Volume per atom search among crystals that contain nickel

Candidates: 13 crystals that contain nickel. Target volume per atom 21.6 Å³ ± 0.3 Å³. One calculation per candidate, PBEsol, VASP. Candidates with their known mean atomic mass:

| candidate | structure | mean atomic mass (u) |
|---|---|---|
| NiCu2Ag3Sn2 | Pmm2 | 93.4 |
| Fe3CoNi3 | Imm2 | 57.5 |
| AlNi3 | Fm-3m | 50.8 |
| Mn2CoNi12Pt | I4/mmm | 66.8 |
| FeCoNi | Pmm2 | 57.8 |
| FeNi2Pt2 | Imm2 | 112.7 |
| Al8Cd2NiPt | P2/m | 57.9 |
| Co4Ni2PtIrSi8 | Cm | 60.3 |
| TiNi2SnO6 | R3 | 38.0 |
| Mg2NiH4 | Cmmm | 15.9 |
| YNiBi | half-Heusler | 118.9 |
| Na2NiO2 | Cmc2_1 | 27.3 |
| NiCuIrRu | P4mm | 103.9 |

Guide for the search: in earlier results for crystals that contain nickel, volume per atom mostly rises with mean atomic mass, a higher mean atomic mass going with a larger volume per atom.

Start with Na2NiO2: 11.7 Å³.

This is too low, so the next candidate has a higher mean atomic mass: YNiBi, with 118.9 u. It gives 21.7 Å³.

Accepted as the crystal looked for. Total: two runs.